# Finding the pressure that gives Mg2Si (antifluorite) its wanted lattice parameter a

For Mg2Si (antifluorite), we search for the pressure that brings the lattice parameter a to 6.259 Å, within 0.009 Å. Each run uses r2SCAN in GPAW. Only the settings 0, 1.5, 3 and 4.5 GPa are available for a run, and the search stays within them.

Starting at 1.5 GPa, we find 6.287 Å. At this point the value is too high. The next run uses 4.5 GPa, because pressure usually shortens the lattice parameters, and it gives 6.198 Å. A straight line through the last two runs reaches the target at about 2.4 GPa. The nearest available setting is 3 GPa, and it gives 6.240 Å. No available setting meets the target of 6.259 Å. The neighbouring settings 1.5 GPa and 3 GPa bracket it, yet both miss the tolerance. Of the two, 3 GPa comes closest at 6.240 Å, and a linear interpolation places the target near 2.4 GPa.